### Searching crystals that contain nitrogen for a given minimum direct gap

The question now is which of 9 crystals that contain nitrogen has a minimum direct gap of 5.810 eV, to within 0.100 eV. I calculate the minimum direct gap with HSE06@PBE in GPAW 26.7.0, one candidate at a time. For the structures I relied on a prior relaxation with PBE, a separate method from the one behind these numbers.

I already know the mean atomic mass of all candidates. Here it is:

| candidate | mean atomic mass (u) |
|---|---|
| SrCN2 (R-3m) | 31.9 |
| YAl5N6 (P3m1) | 25.7 |
| Si9Ge3N16 (P1) | 24.8 |
| Al7GaN8 (P3m1) | 23.2 |
| AlGaInN3 (Imm2) | 42.3 |
| Hf3Ge3N8 (Imm2) | 61.8 |
| Zr3Ge3N8 (Imm2) | 43.1 |
| GaInN2 (I-42d) | 53.1 |
| MgSiN2 (Pna2_1) | 20.1 |

Earlier results for crystals that contain nitrogen show that those with a higher mean atomic mass mostly have a smaller minimum direct gap. I use this to guide my choice.

I start with Al7GaN8, whose minimum direct gap comes out at 4.696 eV. Since the value lies below the target, I choose a crystal with a lower mean atomic mass. This is MgSiN2 (20.1 u), which gives 5.755 eV. That meets the target 5.810 eV within the tolerance, so the search ends with this crystal.